Finding the pressure that gives Sb (Pm-3m) a chosen Fermi velocity

In this example, the question is at which pressure the Fermi velocity of Sb (Pm-3m) reaches 16.359 ×10⁵ m/s, within 0.030 ×10⁵ m/s. To answer it, we run calculations with PBE+D3(BJ) in Quantum ESPRESSO 7.5. You cannot pick any value you like here. Runs are possible at 0, 2, 4, 6 and 8 GPa, and at no other settings.

Our first try is at 0 GPa, and it gives 16.178 ×10⁵ m/s. The first run already used a setting at the end of the range, and its value came out too low. That leaves only the settings on one side of it, so the next run uses 2 GPa. It gives 16.370 ×10⁵ m/s. Since this lies within the tolerance, no further runs are needed. By interpolating between the runs, we estimate that exactly 16.359 ×10⁵ m/s is reached at about 1.89 GPa.